For NaGa4 (I4/mmm), the volume per atom should come to 19.932 Å³, within 0.010 Å³, and the task is to find the strain along [001] under uniaxial stress that does this. Calculations are made with PBEsol in GPAW 26.7.0. Runs are possible only at the following settings: -0.5, 0, +0.5 and +1 %.

I start at +1 %, which gives 20.012 Å³. The value so far is too high. Since stretching a crystal usually gives it more volume, the next run moves to +0.5 %, which gives 19.957 Å³.

That moved toward the target without reaching it. Going further, to 0 %, gives 19.903 Å³. The search ends without a match. The target of 19.932 Å³ lies between the results of 0 % and +0.5 %, which are neighbours among the available settings, yet both fall outside the tolerance. +0.5 % comes closest, at 19.957 Å³. Interpolating linearly between the two gives about +0.27 % for the target.

The table below lists all runs described above, in the order in which they were made.

| strain (%) | volume per atom (Å³) |
|---|---|
| 1 | 20.012 |
| 0.5 | 19.957 |
| 0 | 19.903 |